**Finding the biaxial strain in the (0001) plane that gives NaHg2 (P6/mmm) a target volume per atom**

Goal of this workflow: a volume per atom of 26.603 Å³ (within 0.060 Å³) for NaHg2 (P6/mmm), reached by adjusting the biaxial strain in the (0001) plane. Each run is a PET-OMat-S calculation in UPET. The settings available for a run are -1, 0, +1 and +2 %, and nothing in between.

We start at 0 % and get 26.163 Å³.

We know that stretching a crystal usually gives it more volume. With the current value too low, the workflow steps to +1 % and obtains 26.596 Å³. This is within the tolerance of the target, so the search stops here.